# Ni2Pt2Si3Ge (Pm): setting the volume per atom by strain along [100] under uniaxial stress

Our goal here: a volume per atom of 14.03 Å³ for Ni2Pt2Si3Ge (Pm), within 0.01 Å³, by choosing the right strain along [100] under uniaxial stress. All runs are done with PBE in VASP 6.6.1. Runs can only be done at the following settings: -2, -1, 0, +1 and +2 %.

At 0 %, our first calculation gives 14.13 Å³. It helps to remember that stretching a crystal usually gives it more volume. Our value is too high, so -1 % is the next setting on the right side, and it gives 14.08 Å³.

The linear estimate from the last two runs is about -2.0 %. At -2 %, the nearest available setting, we get 14.03 Å³. That is close enough to 14.03 Å³, and the search ends after three runs.

For reference, here are all of the runs in the order they were carried out.

```
strain (%)  volume per atom (Å³)
0                          14.13
-1                         14.08
-2                         14.03
```